Searching crystals that contain lithium for a given mean nearest-neighbour distance

Task: among 10 crystals that contain lithium, identify one whose mean nearest-neighbour distance is 2.8818 Å to within 0.0400 Å. The mean nearest-neighbour distance is obtained with PET-OMAD-S calculations in UPET 0.3.1, one crystal at a time.

The table gives the known mean atomic mass of each candidate.

| candidate | mean atomic mass (u) |
|---|---|
| LiBe2GePb (P4/nmm) | 61 |
| Li4PC2N3 (Amm2) | 12 |
| LiLaZn4Ge4 (P4mm) | 70 |
| Li2ZnCdP2 (R3m) | 42 |
| Li2ZnSnS4 (I-42m) | 41 |
| Li5Sn2 (R-3m) | 39 |
| NaLiNb2O6 (R3) | 31 |
| LiMgPdSb (F-43m) | 65 |
| Li6ZnO4 (P4_2/nmc) | 16 |
| BaLiAs (P6_3/mmc) | 73 |

Among crystals that contain lithium, a higher mean atomic mass has mostly gone with a larger mean nearest-neighbour distance in earlier results, and we use this to choose.

1. First, Li6ZnO4: 1.9200 Å.
2. Too low. We therefore take LiMgPdSb, whose mean atomic mass is higher (65 u), and obtain 2.8015 Å.
3. From the last two results, a straight line places the target at about 69 u in mean atomic mass. We take LiLaZn4Ge4 (70 u) and obtain 2.5995 Å.
4. The result for LiLaZn4Ge4 moved away from the target, against the rule of thumb, so the mean atomic mass is not all that counts. The search continues. Since the value falls short of the target, we choose a higher mean atomic mass: BaLiAs (73 u), which gives 2.9096 Å.

We have found the crystal matching 2.8818 Å, after four runs.